# Al5Ni2Cu2Ir (Cm): setting the mean nearest-neighbour distance by varying the biaxial strain in the (001) plane

At which biaxial strain in the (001) plane does the mean nearest-neighbour distance of Al5Ni2Cu2Ir (Cm) come to 2.4539 Å, within 0.0010 Å? This was determined from PET-OMat-S calculations in UPET. It should be kept in mind that calculations are possible at -2, -1, 0, +1 and +2 % and at no other settings.

The first run, at 0 %, gives 2.4485 Å.

The value so far is too low. Since stretching a crystal usually moves its atoms apart, the next run uses +2 %, which gives 2.4596 Å.

A straight line through the last two runs reaches the target at about +1.0 %. The nearest available setting is +1 %, which gives 2.4537 Å.

The result is close enough to the target of 2.4539 Å, and three runs were needed in total.

A summary of all runs, in the order of execution, is given here.

| strain (%) | mean nearest-neighbour distance (Å) |
|---|---|
| 0 | 2.4485 |
| 2 | 2.4596 |
| 1 | 2.4537 |